Among 11 films that contain sulfur, the aim is to find one with a minimum direct gap of 2.2 eV, within 0.1 eV, by calculating the minimum direct gap with PBEsol in Quantum ESPRESSO 7.5 for one candidate after another.

For each candidate, earlier calculations give the mean nearest-neighbour distance shown in the table.

```
candidate          crystal structure                     film  mean nearest-neighbour distance (Å)
CdPb3S4(11-20)                  R-3m                    8.2 Å                               2.6471
CdPb4Te4S(11-20)                 R3m                    8.8 Å                               2.8790
Zn5TeS4(100)                   I-4m2                    5.9 Å                               2.3089
Zn2BeS3(11-20)                  P3m1                    5.5 Å                               2.1542
Bi2SO2(101)                   I4/mmm                    3.6 Å                               2.2641
Hg3SeS2(110)                       –  12 Å, Se at the surface                               2.5092
ZnBe3Se2S2(11-20)                R3m                    5.4 Å                               2.1221
PdSeS(010)                    P2_1/c                    5.7 Å                               2.2620
Rb2S3(100)                    Cmc2_1                   14.7 Å                               2.5480
BeCdSeS(11-20)                   R3m                    5.8 Å                               2.1796
ZnCd4Se2S3(100)                 Imm2                    8.2 Å                               2.4302
```

Since earlier results for films that contain sulfur show a larger mean nearest-neighbour distance mostly going with a smaller minimum direct gap, the candidates are chosen accordingly. First comes CdPb4Te4S(11-20), with a minimum direct gap of 1.1 eV. That is too low, so a crystal with a smaller mean nearest-neighbour distance comes next: Hg3SeS2(110), whose mean nearest-neighbour distance is 2.5092 Å. It gives 0.3 eV. Here the rule of thumb fails: Hg3SeS2(110) moved the result away from the target, and the mean nearest-neighbour distance is clearly not all that counts. The search proceeds. Next, because the value is too low, comes Zn2BeS3(11-20), whose mean nearest-neighbour distance of 2.1542 Å is smaller. Its result is 2.6 eV. On a straight line through the two latest results, the target lies near a mean nearest-neighbour distance of 2.2159 Å. Among the remaining candidates, BeCdSeS(11-20) (2.1796 Å) is closest and yields 2.2 eV. Since this is within the tolerance of the target value, this crystal is the one that was looked for, found after four runs.